Finding a target elastic constant C11 among crystals that contain oxygen

Which of 12 crystals that contain oxygen has an elastic constant C11 of 290.10 GPa, within 10.00 GPa? I calculated the elastic constant C11 with r2SCAN in VASP 6.6.1, one candidate at a time.

Earlier calculations give the volume per atom of all candidates, as listed below.

| candidate | structure | volume per atom (Å³) |
|---|---|---|
| ThSiO4 | I4_1/amd | 13.5 |
| BeTeO4 | I-4 | 14.8 |
| MgHfO3 | R3m | 13.8 |
| CaWO3 | cubic perovskite | 12.3 |
| ZrHfSiGeO8 | I-4m2 | 11.2 |
| CsNbO3 | cubic perovskite | 14.0 |
| PbAs2O6 | P-31m | 12.7 |
| MoSeO | P4/nmm | 15.6 |
| GaBiSeO6 | P312 | 12.1 |
| Gd2O3 | P-4m2 | 16.3 |
| NiO | R-3m | 9.0 |
| Sr2LuFeO6 | Fm-3m | 12.7 |

For crystals that contain oxygen, earlier results indicate that a larger volume per atom mostly goes with a smaller value of elastic constant C11, and I chose the candidates with this in mind. I started with MgHfO3, which gives 237.01 GPa. The result lies below the target, so the next candidate was PbAs2O6, with a smaller volume per atom of 12.7 Å³. Its result is 291.92 GPa. This is the crystal sought, with a value that matches 290.10 GPa within the tolerance.